Problem: at which biaxial strain in the (0001) plane does the mean nearest-neighbour distance of NbMo3N4 (P-6m2) reach 2.1907 Å, within 0.0008 Å? I answer this with PBE calculations in VASP 6.6.1. Only the following settings can be computed: -0.5, 0, +0.5 and +1 %.

My first calculation is at 0 %, and the result is 2.1890 Å. +0.5 % is the next setting I try, because the value is too low and stretching a crystal usually moves its atoms apart. It yields 2.1928 Å. No setting meets the tolerance. 0 % and +0.5 % are neighbours and bracket the target of 2.1907 Å, yet both miss it. I take 0 % as the closest, with 2.1890 Å, and note that linear interpolation puts the target at about +0.22 %.